## Search among crystals that contain cerium for a given volume per atom

Among 9 crystals that contain cerium, the workflow seeks one with a volume per atom within 0.30 Å³ of 17.28 Å³, calculating the volume per atom with PBEsol in VASP for one candidate at a time.

The mean atomic mass of each candidate is already known:

| candidate | structure | mean atomic mass (u) |
|---|---|---|
| LaCeH4 | R-3m | 47.2 |
| CeDyFe2Si2 | P4mm | 78.4 |
| CeGeO4 | I4_1/a | 46.1 |
| CeAl3NiPd | P6_3/mmc | 64.4 |
| Ce2O3 | P-3m1 | 65.6 |
| CePt | R-3m | 167.6 |
| CePt | CsCl type | 167.6 |
| CePO4 | P6_222 | 39.2 |
| CePtBi | half-Heusler | 181.4 |

In earlier results on crystals that contain cerium, mean atomic masses and volumes per atom mostly rise together, a higher mean atomic mass going with a larger volume per atom. The search relies on this. The first candidate is CeAl3NiPd, with a volume per atom of 16.73 Å³. Next, with a higher mean atomic mass: CeDyFe2Si2 (78.4 u), giving 17.14 Å³. CeDyFe2Si2 gives 17.14 Å³, which meets the target of 17.28 Å³. The search took two runs.